## A target minimum direct gap among crystals of three elements

Among 15 crystals of three elements, which one has a minimum direct gap of 0.73 eV, within 0.09 eV? We calculate the minimum direct gap one candidate at a time with PBEsol in ABINIT. To start with, this is the mean nearest-neighbour distance of each candidate from earlier calculations:

```
candidate  structure  mean nearest-neighbour distance (Å)
ScSbO4           I-4                               1.8842
AlInO3           R3c                               1.9341
Be4TeSe3       P-43m                               2.2612
MgZnO2          R-3m                               2.1103
Al2GaAs3        P3m1                               2.4544
Zn4SeS3           Pm                               2.3307
YAlO3           P3m1                               1.9630
NbAlO4         P-4m2                               1.8999
YScN2           P3m1                               2.1736
InAlN2           R3m                               1.9741
AlInO3           R-3                               1.9379
Ga2HgTe4         I-4                               2.6620
ZrSiC2           R3m                               1.9694
AlGa3P4         P3m1                               2.3579
Al4Sb3P        P-4m2                               2.5702
```

So, going by earlier results for crystals of three elements, a larger mean nearest-neighbour distance mostly means a smaller minimum direct gap, and that is how the candidate is chosen.

The first candidate is AlInO3 (R-3), with a minimum direct gap of 2.82 eV.

The value lies above the target. A crystal with a larger mean nearest-neighbour distance should help, so Al2GaAs3 (2.4544 Å) is next, giving 1.06 eV.

Drawing a straight line through the last two points, the target should sit near a mean nearest-neighbour distance of 2.5512 Å. The closest remaining candidate is Al4Sb3P, at 2.5702 Å, which gives 0.74 eV.

So the search stops here, since this crystal is the one we were after, found after three runs.